Finding the biaxial strain in the (001) plane that gives NiF2 (rutile) its wanted mean nearest-neighbour distance

We ask at which biaxial strain in the (001) plane the mean nearest-neighbour distance of NiF2 (rutile) reaches 2.0049 Å, within 0.0020 Å, and answer this with calculations using MACE-MPA-0 in MACE 0.3.16. Runs are available at -1.6, -0.8, 0, +0.8 and +1.6 % and at no other settings.

A first run at 0 % returns 2.0170 Å. The current result is too high, and stretching a crystal usually moves its atoms apart. The next run therefore uses -0.8 % and yields 2.0045 Å.

With this result inside the tolerance, the search concludes. From an interpolation between the runs, exactly 2.0049 Å falls at about -0.774 %.